Strain along [100] under uniaxial stress and the transverse strain of TiAlCoPt (Pmmm)

We look for the strain along [100] under uniaxial stress that brings the transverse strain of TiAlCoPt (Pmmm) to 0.945 % (tolerance 0.080 %), calculating with PBEsol in VASP 6.6.1. Only the settings -2, -1, +1 and +2 % are available for runs.

We start at +2 % and obtain -0.767 %.

The current result is too low, and a crystal that is stretched in one direction usually shrinks across it. The search therefore moves to -1 % and obtains 0.443 %.

A straight line through the two latest runs hits the target near -2.2 %, so the next run is at -2 %. It gives 0.923 %.

With this result inside the tolerance, the search is complete.